To find the strain along [001] under uniaxial stress at which ZnS (zinc blende) attains a transverse strain of 0.8 %, within 0.1 %, we performed a series of PBEsol+U+D3(BJ)-ATM calculations with the unnamed plane-wave code. Since runs are possible only at -2, -1, +1 and +2 %, the answer is restricted to these values.

An initial calculation at +2 % yields -0.8 %. It is known that a crystal that is stretched in one direction usually shrinks across it. As the current result was too low, this pointed to +1 % as the next setting, and the run there gave -0.4 %. A straight line through the last two results reaches the target at about -2.0 %. The nearest available setting is -2 %, which gives 0.8 %. This is close enough to the target of 0.8 % to fall within the tolerance, which ended the search.